Search over the biaxial strain in the (0001) plane for CrSe2 (CdI2 type), target volume per atom 19.625 Å³, tolerance 0.030 Å³. Method rev-vdW-DF2, program VASP. The calculations can be done at -1.5, -0.75, 0, +0.75 and +1.5 % and at no other settings.

The first calculation, at 0 %, yields 19.770 Å³. So far the value is too high. The next run uses −1.5 %, chosen because stretching a crystal usually gives it more volume. It gives 19.497 Å³. The last two runs, joined by a straight line, put the target near −0.80 %. At −0.75 %, the nearest setting, the result is 19.620 Å³. That meets the target 19.625 Å³ within tolerance. Search stopped after three runs.

For reference, the full sequence of runs is tabulated below.

```
strain (%)  volume per atom (Å³)
0                         19.770
−1.5                      19.497
−0.75                     19.620
```